**Selecting from crystals of space group P2/m by band gap**

We search 10 crystals of space group P2/m for a band gap of 1.504 eV, within 0.200 eV, calculating one candidate at a time with HSE06 in VASP 6.6.1. All structures had been relaxed with PBEsol before the properties were calculated with a different method.

The table below gives the mean atomic mass of each candidate, which is already known.

| candidate | mean atomic mass (u) |
|---|---|
| NbVO5 | 32 |
| FeNiPd2 | 82 |
| Hf2TiGeO8 | 50 |
| Y5InN6 | 54 |
| Sc5InN6 | 35 |
| Ti3GeO8 | 29 |
| Y6ScGaN8 | 48 |
| Zr6HfRuN8 | 59 |
| CsRbAu2Te2 | 145 |
| Mg4ZrSnO8 | 31 |

Since earlier results for crystals of space group P2/m show that a higher mean atomic mass mostly comes with a smaller band gap, we choose the next candidate with this in mind.

The search starts with Ti3GeO8, for which the result is 3.192 eV.

The result is too high, so we pick Y5InN6, which has a higher mean atomic mass of 54 u. Its calculation gives 1.638 eV.

We have therefore found the crystal in question and can stop here.